**The bulk modulus of crystals that contain antimony and a search for a chosen value**

We are looking for a crystal among 16 crystals that contain antimony whose bulk modulus is 33 GPa to within 3 GPa. The bulk modulus is calculated for one candidate after another, using r2SCAN in VASP. Earlier calculations already give the mean nearest-neighbour distance of each candidate, as listed in the following table.

<table>
<tr><th>candidate</th><th>structure</th><th>mean nearest-neighbour distance (Å)</th></tr>
<tr><td>Mg3Sb2</td><td>P-3m1</td><td>2.879</td></tr>
<tr><td>Al4SbAs2P</td><td>P3m1</td><td>2.456</td></tr>
<tr><td>GaHgSbS</td><td>R3m</td><td>2.476</td></tr>
<tr><td>Al2SbAs</td><td>P-3m1</td><td>2.709</td></tr>
<tr><td>CsSb2</td><td>cubic Laves</td><td>3.542</td></tr>
<tr><td>PbSbAsO6</td><td>P312</td><td>1.947</td></tr>
<tr><td>NbFeSb</td><td>half-Heusler</td><td>2.565</td></tr>
<tr><td>Al2SbAs</td><td>P3m1</td><td>2.522</td></tr>
<tr><td>Ga4SbP3</td><td>P6_3mc</td><td>2.401</td></tr>
<tr><td>In3SbAs2</td><td>P3m1</td><td>2.674</td></tr>
<tr><td>Al3BiSbAs</td><td>P3m1</td><td>2.586</td></tr>
<tr><td>AlInSbP</td><td>P3m1</td><td>2.496</td></tr>
<tr><td>BaSbPO2</td><td>P4/mmm</td><td>2.389</td></tr>
<tr><td>Al3Sb2As</td><td>Cmcm</td><td>2.702</td></tr>
<tr><td>Be2SiSnSb2As2</td><td>P1</td><td>2.375</td></tr>
<tr><td>AlGaSbAs</td><td>Pm</td><td>2.513</td></tr>
</table>

A useful guide here comes from earlier results for crystals that contain antimony. In these, a larger mean nearest-neighbour distance is mostly found together with a lower bulk modulus, and we chose candidates accordingly.

1. We begin the search with Al3Sb2As and obtain a bulk modulus of 71 GPa.
2. That lies above the target, so we move to Al2SbAs (P-3m1), which has a larger mean nearest-neighbour distance of 2.709 Å. The calculation gives 77 GPa.
3. The result for Al2SbAs (P-3m1) does not fit the rule of thumb, since it lies further from the target than before. More than the mean nearest-neighbour distance must play a part, so we keep searching. Since we are above the target, we look for a larger mean nearest-neighbour distance. For Mg3Sb2 it is 2.879 Å, and the result is 46 GPa.
4. This is too high, so we next take a crystal with a larger mean nearest-neighbour distance: CsSb2, whose mean nearest-neighbour distance is 3.542 Å. It gives 32 GPa.

So this is the crystal that was sought, and the search ends at this point.